The question here is which of 8 crystals that contain phosphorus has a bulk modulus of 182 GPa, within 5 GPa. The bulk modulus was calculated with RPBE in VASP, for one candidate at a time. Earlier calculations give the volume per atom of every candidate. These values are collected in the table below.

```
candidate    structure  volume per atom (Å³)
In2AsP           P-4m2                28.901
Al3As2P          I-4m2                23.065
GaP        zinc blende                21.379
InP        zinc blende                27.220
NbP             I4_1md                16.333
AlP        zinc blende                21.234
WPN               P3m1                12.628
Al4AsP3          P-43m                21.897
```

Earlier results for crystals that contain phosphorus show that those with a larger volume per atom mostly have a lower bulk modulus. We use this to guide the choice of candidates. We started with WPN, which gives 239 GPa. This is above the target, so we turned to NbP, whose volume per atom of 16.333 Å³ is larger. Its result is 180 GPa. The calculation for NbP gives 180 GPa, which is close enough to 182 GPa. This took two runs in all.